Using GPAW with PBEsol+D3(BJ), we search for the pressure at which GaN (wurtzite) has a mean nearest-neighbour distance of 1.9491 Å, to within 0.0020 Å. Runs can be done at 0, 4, 8 and 12 GPa, but not at any setting in between or beyond.

At 0 GPa, the first result is 1.9621 Å. So far the value is too high. Since pressure usually brings the atoms closer together, the next setting to try is 8 GPa, which gives 1.9392 Å. A linear estimate from the last two runs points to about 4.5 GPa. We use 4 GPa, the nearest setting we can run, and obtain 1.9502 Å. This result is close enough, so no further runs are needed.

The table below lists every run described above, in the order in which they were made.

| pressure (GPa) | mean nearest-neighbour distance (Å) |
|---|---|
| 0 | 1.9621 |
| 8 | 1.9392 |
| 4 | 1.9502 |